The target is a volume per atom of 9.24 Å³ for Mg3ZnO4 (R-3m), within 0.01 Å³. The setting to vary is the biaxial strain in the (10-10) plane. Each run uses PBEsol in Quantum ESPRESSO 7.5. The available settings are -2.25, -1.5, -0.75 and 0 %, and no others.

Start at 0 %. The result is 9.45 Å³.

The value so far is too high. We know that stretching a crystal usually gives it more volume. So the next setting is -1.5 %. It gives 9.24 Å³.

The result is close enough to 9.24 Å³. The search ends after two runs.